At which pressure does the lattice parameter c of B2PN (Pmm2) come to 5.025 Å, within a tolerance of 0.001 Å? To answer this, a series of PBE+D3(BJ) calculations was run in VASP 6.6.1. Calculations are available only at 0, 0.5, 1 and 1.5 GPa, so the answer can be given only in terms of these settings.

The first setting tried is 0 GPa, which gives 5.032 Å. The value obtained so far is too high, and since pressure usually shortens the lattice parameters, the next run was placed at 0.5 GPa, which gave 5.029 Å. A straight line through the last two runs reaches the target at about 1.17 GPa. The nearest available setting is 1 GPa, which gives 5.025 Å. This lies within the tolerance of the target, and the search therefore ends here.